# Search for the biaxial strain in the (0001) plane that gives GaP (wurtzite) the wanted minimum direct gap

Calculations with PBE+D4 (VASP) were used to establish which biaxial strain in the (0001) plane brings the minimum direct gap of GaP (wurtzite) to 1.49 eV, with a tolerance of 0.01 eV. Runs are restricted to -1.5, -1, -0.5 and 0 %.

A value of 1.40 eV is obtained in the first run, at 0 %. The first run was made at one end of the available range, and its result was too low. Only settings on one side of it therefore remain, and the next run uses -0.5 %, which gives 1.49 eV. With this value inside the tolerance, the search is complete.